# Search for a specific band gap among crystals that contain gallium

The question is which of 10 crystals that contain gallium has a band gap of 0.682 eV, within 0.040 eV. The band gap was calculated for one candidate at a time, with revPBE+D3(BJ) in CP2K. The crystal structures had been relaxed with PBE+D3(BJ) before these calculations.

The mean atomic mass of each candidate is already known and is listed below.

| candidate | structure | mean atomic mass (u) |
|---|---|---|
| Ga3In3Te2Se4 | Cm | 93.7 |
| GaAuS2 | R3m | 82.7 |
| GaIn5Bi5Sb | Pmm2 | 150.9 |
| Ga2SeS | P-6m2 | 62.6 |
| GaIn3Se4 | Cm | 91.3 |
| Ga2TeSe | P-6m2 | 86.5 |
| GaIn3Se4 | Pm | 91.3 |
| Ga7InSe7S | P3m1 | 74.2 |
| Ga6Te2Se3S | P321 | 78.5 |
| Ga2SeS | R3m | 62.6 |

The choice of the next candidate is guided by earlier results for crystals that contain gallium, in which a higher mean atomic mass mostly coincided with a smaller band gap.

1. The calculation for Ga2TeSe, the first candidate, gives 0.176 eV.
2. That is too low, so the next candidate should have a lower mean atomic mass: Ga2SeS (P-6m2), at 62.6 u. It gave 1.024 eV.
3. A linear estimate from the last two results points to a mean atomic mass near 72.2 u. The closest remaining candidate is Ga7InSe7S, at 74.2 u, which gives 0.810 eV.
4. A linear estimate from the last two points places the target near a mean atomic mass of 81.1 u. The closest remaining candidate is GaAuS2, at 82.7 u, which yielded 0.000 eV.
5. Draw a straight line through the last two points. It reaches the target at a mean atomic mass of roughly 75.5 u. Ga6Te2Se3S, at 78.5 u, is the closest match left. It gives 0.676 eV.

This is the crystal in question, and the search ends after five runs.